This section asks which biaxial strain in the (001) plane gives Ti3Ta2CuRu4 (P4mm) a density of 10.79 g/cm³, within 0.01 g/cm³, and answers it with MACE-MPA-0 calculations in MACE. Calculations can be done at -0.8, 0, +0.8 and +1.6 % and at no other setting.

A first calculation at 0 % yields 10.74 g/cm³. It is known that stretching a crystal usually lowers its density. With the current value too low, the search continues at -0.8 %, which yields 10.79 g/cm³. This is within the tolerance, and the search ends.